Among 14 crystals of space group I-4m2 that contain nitrogen, we want one whose elastic constant C11 is 692.50 GPa, within 10.00 GPa. The elastic constant C11 is calculated for each candidate in turn, with PBEsol in VASP.

From earlier calculations, the candidates have the following values of formation energy:

| candidate | formation energy (eV/atom) |
|---|---|
| YSc2InN4 | -1.42 |
| Ga3As2N | -0.16 |
| Y2ScInN4 | -1.37 |
| AlGa2N3 | -0.91 |
| AlSnBrN2 | -0.25 |
| AlIn2As2N | -0.09 |
| Hf2TiTaN4 | -1.75 |
| GaB2PN2 | -0.40 |
| AlB2PN2 | -0.68 |
| ScAl2N3 | -1.49 |
| Al2GaAsN2 | -0.56 |
| AlGa2PN2 | -0.64 |
| Al2InAs2N | -0.35 |
| InB2PN2 | -0.08 |

Within crystals of space group I-4m2 that contain nitrogen, the elastic constant C11 is mostly lower when the formation energy is higher, based on earlier results. We lean on that here.

The first candidate is AlGa2PN2, and its elastic constant C11 comes out at 277.88 GPa. We fell short, so the next pick has a lower formation energy. That is Hf2TiTaN4, with -1.75 eV/atom, giving 687.83 GPa. This crystal fits the requirement, which wraps up the search after two runs.